## The biaxial strain in the (001) plane that gives WSiGe (I4mm) a chosen volume per atom

The target is a volume per atom of 14.52 Å³ for WSiGe (I4mm), within 0.07 Å³. The setting to vary is biaxial strain in the (001) plane. Each run uses PBEsol in VASP. The settings at which a calculation may be performed are restricted to -3, -1.5, 0, +1.5 and +3 %.

The first run is at −1.5 %. It gives 13.82 Å³.
So far the result was too low. It is known that stretching a crystal usually gives it more volume. That pointed to +1.5 % as the next setting. The run gave 14.48 Å³.
The target is met within the tolerance. That ends the search after two runs.